Of 15 crystals that contain zirconium, the one whose bulk modulus equals 147.50 GPa to within 8.00 GPa is to be identified. Calculations are done singly, with PET-OMAD-S using UPET 0.3.1. The table below lists the mean nearest-neighbour distance of the candidates, taken from previous calculations.

| candidate | mean nearest-neighbour distance (Å) |
|---|---|
| ZrHf4C5 (R-3m) | 2.31 |
| ZrHfMo4N6 (P312) | 2.18 |
| Zr5HfN6 (C2/m) | 2.26 |
| Zr2HfTi3N6 (C2/m) | 2.18 |
| ZrPd2 (I4/mmm) | 2.79 |
| ZrTaWMoSi8 (P2) | 2.55 |
| Zr3HfNi4Sn4 (P-43m) | 2.62 |
| Zr3HfAlN3 (P-6m2) | 2.33 |
| ZrTa3Nb4N8 (P3m1) | 2.19 |
| ZrTaSi4 (F222) | 2.60 |
| Zr5C2N3 (R-3m) | 2.29 |
| YZrN2 (R-3m) | 2.31 |
| ZrHf2MoN4 (P-6m2) | 2.24 |
| ZrHfIn2 (P2_1/m) | 2.84 |
| ZrSi3Ge3C (P3m1) | 2.23 |

In earlier work on crystals that contain zirconium, crystals with a larger mean nearest-neighbour distance have mostly shown a lower bulk modulus. The next candidate is chosen with this in mind.

First, YZrN2 was calculated, giving 191.20 GPa.

As the value is too high, the search moved to a larger mean nearest-neighbour distance, choosing ZrTaWMoSi8 (2.55 Å). The calculation gave 174.10 GPa.

The result exceeds the target. The next candidate is therefore ZrTaSi4, whose mean nearest-neighbour distance is larger at 2.60 Å. Its result was 149.46 GPa.

The result matches the target of 147.50 GPa, so this is the crystal that was looked for. The search took three runs.